The aim here is to find the pressure at which the lattice parameter c of BaZr2PbO6 (P4/mmm) reaches 8.28 Å, to within 0.01 Å. This was done with calculations using PBEsol in VASP. In practice, runs were possible at the following settings and no others: 0, 3, 6 and 9 GPa.

I started at 0 GPa, which gives 8.33 Å.

It is known that pressure usually shortens the lattice parameters. As the result up to this point was too high, this pointed towards 3 GPa, which gave 8.28 Å.

The result is within the tolerance of the target, so the search finished after two runs.